At which biaxial strain in the (001) plane does the volume per atom of Pb4Bi4Te5Se5 (Pm) reach 32.195 Å³? A deviation of 0.030 Å³ is allowed. The runs use r2SCAN+rVV10 in VASP 6.6.1. The settings at which a calculation may be performed are restricted to 0, +0.8, +1.6 and +2.4 %.

Start at 0 %. The result is 31.768 Å³.

So far the result was too low. It is known that stretching a crystal usually gives it more volume. That pointed to +1.6 % as the next setting. The run gave 32.193 Å³. This result is within the tolerance. In total the search used two runs.